In this example we have 9 crystals of space group I4/mcm that contain copper and want to find one whose formation energy is -0.084 eV/atom, within 0.010 eV/atom. The formation energy is calculated for one candidate at a time, using PBEsol in the unnamed plane-wave code.

Before we start, it helps to look at what earlier calculations tell us. The following table gives the mean nearest-neighbour distance for each candidate.

| candidate | mean nearest-neighbour distance (Å) |
|---|---|
| Al5Cu | 2.57 |
| CuSn2 | 2.81 |
| Al2Cu | 2.51 |
| Th2Cu | 2.97 |
| CuSi2 | 2.43 |
| CuIr2 | 2.39 |
| In2Cu | 2.75 |
| CuAg2 | 2.55 |
| CuAu2 | 2.55 |

For crystals of space group I4/mcm that contain copper, earlier results suggest that a larger mean nearest-neighbour distance usually goes together with a lower formation energy. This gives us a useful hint about which candidate to try next.

For CuIr2, the first candidate, the result is 0.434 eV/atom. Since the result is too high, the next candidate should have a larger mean nearest-neighbour distance. Th2Cu, at 2.97 Å, gives -0.088 eV/atom. That is close enough to -0.084 eV/atom, which makes this crystal the one we wanted. We needed two runs to find it.